We seek the strain along [010] under uniaxial stress at which BaSnS2 (P2_1/c) has a band gap of 1.55 eV, to within 0.01 eV, and we use PBEsol in the unnamed plane-wave code to find it. The calculations cover only the settings -1, 0, +1 and +2 %.

At 0 %, the starting point, the calculation yields 1.61 eV.

This value is too high, and one run does not tell us which way to go, so we add a second run at +1 %. It gives 1.55 eV.

With this value inside the tolerance, the search stops. It takes two runs in all.